Our task is to find, among 11 crystals of three elements, a crystal whose density equals 7.52 g/cm³ within 0.30 g/cm³. Calculations with r2SCAN+rVV10 in the unnamed plane-wave code are carried out for one candidate at a time. The mean atomic mass of each candidate is already known and is listed below.

```
candidate  structure  mean atomic mass (u)
TaNiGe        P6_3mc                   104
SrRu2O6        P-31m                    43
GeBi2Te4        R-3m                   143
Cu2ReCl6         R-3                    58
Ti3NbMn4        C2/m                    57
In4As3P         Amm2                    89
HfPdS4          P2/m                    69
Ta2Al3Pt    P6_3/mmc                   106
Ga4Te3S3        C2/m                    76
NbPtSe4         P2/m                   101
TaNbP2         P-6m2                    84
```

Since earlier results for crystals of three elements show that a higher mean atomic mass mostly accompanies a higher density, we let the mean atomic mass guide the choice.

1. The first candidate is Cu2ReCl6. Its density comes out as 4.58 g/cm³.
2. The value lies below the target, which points to a crystal with a higher mean atomic mass. For In4As3P, with 89 u, the result is 5.41 g/cm³.
3. Since the value is too low, the next candidate should have a higher mean atomic mass. We choose Ta2Al3Pt (106 u), which gives 11.55 g/cm³.
4. A straight line through the last two results puts the target at a mean atomic mass of about 95 u. Of the remaining candidates, NbPtSe4 comes nearest (101 u), and it gives 7.39 g/cm³.

The value is within the tolerance of the target, and this crystal is the one sought.